Target: a band gap of 4.6 eV ± 0.1 eV, sought among 10 crystals that contain sulfur. Each candidate is a separate HSE06@PBE calculation in GPAW 26.7.0. The crystal structures had been relaxed beforehand with PBEsol, not with the method used for these calculations. Known values of mean atomic mass for all candidates:

```
candidate  structure  mean atomic mass (u)
Zn4Se3S        P-43m                  66.3
Cd2SeS        Pmc2_1                  84.0
AlInS3      P6_3/mmc                  47.6
LaSBr         P4/nmm                  83.6
PtSn3Se7S         Cm                  94.7
Zn3BeS4         P3m1                  41.7
NaYSO           P3m1                  40.0
Zn4Te2SeS      P-42m                  78.5
Mg3ZnS3O        Amm2                  31.3
BeS         wurtzite                  20.5
```

Earlier work on crystals that contain sulfur suggests that their mean atomic masses and band gaps mostly move in opposite directions, a higher mean atomic mass going with a smaller band gap. That guided the selection here. The first candidate is PtSn3Se7S, with a band gap of 0.8 eV. To bring the value up, a candidate with a lower mean atomic mass is needed. BeS, whose mean atomic mass is 20.5 u, gives 4.6 eV. BeS gives 4.6 eV and so meets the target. In all, two runs were needed.